## Adjusting strain along [1-100] under uniaxial stress to reach a target volume per atom in Ta2Nb4C3 (P-3m1)

This section finds the strain along [1-100] under uniaxial stress at which the volume per atom of Ta2Nb4C3 (P-3m1) comes to 14.313 Å³, within 0.010 Å³, using calculations with SevenNet-l3i5 in SevenNet 0.13.0. Calculations are available only at -1.5, -0.75, 0, +0.75 and +1.5 %.

A first run at 0 % yields 14.261 Å³.

So far the value is too low. It is known that stretching a crystal usually gives it more volume, and this points to +0.75 % as the next setting. The calculation there gives 14.310 Å³.

The result is within the tolerance, and with that the search is complete after two runs.